For ZrP2S6 (P4_2/m), the share of P replaced by As is to be found at which the lattice parameter c comes to 9.55 Å, with a tolerance of 0.01 Å. The runs are done with r2SCAN in the unnamed plane-wave code. Only the settings 0, 25, 50, 75 and 100 % can be used for the runs.

A first run at 25 % gives 9.58 Å. Too high a value is found, but one run does not show the direction. A second run at 0 % gives 9.55 Å. Since the tolerance is satisfied, the search stops at this point, after two runs.